### The thickness of a film with (001) faces at which SnO2 (Fd-3m) reaches a target mean nearest-neighbour distance

For SnO2 (Fd-3m), we search for the thickness of a film with (001) faces that gives a mean nearest-neighbour distance of 2.0253 Å within 0.0020 Å. The calculations use rigid-ion Morse in LAMMPS. The available settings are 4.5, 6.7, 9 and 11.2 Å, and no others.

A first calculation at 6.7 Å gives 2.0147 Å. The result falls short of the target, but one run alone does not indicate the direction. A second run at 11.2 Å gives 2.0319 Å. The target lies between the results at 6.7 Å and 11.2 Å, so we try 9 Å, which lies between them, and obtain 2.0249 Å. The result meets the target within the tolerance, and the search stops after three runs.